Among 8 crystals that contain boron, we seek one with an effective electron mass of 0.211 mₑ within 0.010 mₑ. The calculations use r2SCAN as implemented in VASP, one candidate at a time. The crystal structures were relaxed beforehand with rev-vdW-DF2.

For each candidate, the minimum direct gap is known from previous calculations. These values are shown below.

```
candidate  structure  minimum direct gap (eV)
BN          P6_3/mmc                    4.179
BN              Fmm2                    5.173
Al2GaBN4        Pmm2                    2.634
Al2B2AsN3      P-6m2                    0.819
Ga2B2AsN3      P-6m2                    0.891
AlGaBN3           Cm                    2.713
AlB5P2N4        P3m1                    1.183
AlGaB2N4        Pmm2                    3.308
```

Earlier results for crystals that contain boron show that a larger minimum direct gap mostly goes with a larger effective electron mass. This trend guides the choice of candidates. Our first candidate, BN (Fmm2), yields 0.464 mₑ. This exceeds the target. The next candidate has a smaller minimum direct gap. We choose AlGaB2N4, with 3.308 eV, which yields 0.543 mₑ. AlGaB2N4 departs from the expected trend. Its result lies further from the target. Other factors besides the minimum direct gap must matter. Since the value is above the target, we try Al2B2AsN3, with a smaller minimum direct gap of 0.819 eV. This gives 0.184 mₑ. The last two results define a straight line. It meets the target at a minimum direct gap of roughly 1.006 eV. We take Ga2B2AsN3 (0.891 eV), the nearest candidate left, and obtain 0.208 mₑ. Ga2B2AsN3 meets the target with 0.208 mₑ. The search took four runs.